We search 13 crystals that contain lutetium for a volume per atom of 31.65 Å³, within 0.70 Å³, calculating one candidate at a time with r2SCAN in VASP. We already know the mean atomic mass of every candidate, as the table shows.

| candidate | structure | mean atomic mass (u) |
|---|---|---|
| Lu2C3 | I-43d | 77.19 |
| LaLuO3 | P-6m2 | 72.38 |
| La2Lu2Y2O9 | P3m1 | 63.30 |
| CsLuBr2Cl2 | R3m | 89.76 |
| LuAu2 | I4/mmm | 189.64 |
| Lu2Ga8Cu | P4/mmm | 88.30 |
| LaLuY2O6 | Pm | 58.77 |
| LaLuS3 | Pnma | 82.01 |
| LuYZn17 | R3m | 72.39 |
| LuY | P-6m2 | 131.94 |
| LuNbO4 | Cmmm | 55.31 |
| LuScAl2O6 | R3 | 36.99 |
| PrLuSn6 | P4/mmm | 128.52 |

The choice follows a trend seen in earlier results for crystals that contain lutetium. Those with a higher mean atomic mass mostly have a larger volume per atom. Our first choice, LuScAl2O6, yields 9.92 Å³. Since the value lies below the target, we move to a higher mean atomic mass and take PrLuSn6, at 128.52 u. It yields 25.95 Å³. The value is too low. Next comes LuY, whose mean atomic mass of 131.94 u is higher, and it gives 31.27 Å³. The result lies within the tolerance of the target, which makes this the crystal we seek.